At what strain along [1-100] under uniaxial stress does the volume per atom of YAl2Si2 (P-3m1) come to 20.17 Å³, give or take 0.02 Å³? This search answers the question with PBE calculations run in Quantum ESPRESSO 7.5. Runs are available at -1.2, 0, +1.2 and +2.4 % and at no other settings.

A first calculation at +1.2 % returns 20.23 Å³. The value obtained so far is too high. Since stretching a crystal usually gives it more volume, the next run uses 0 %, which gives 20.13 Å³. No setting reaches the target of 20.17 Å³. It lies between the results for the neighbouring settings 0 % and +1.2 %, but neither is within the tolerance. The closest is 0 %, with 20.13 Å³. A straight line between the two results would reach the target at about +0.5 %.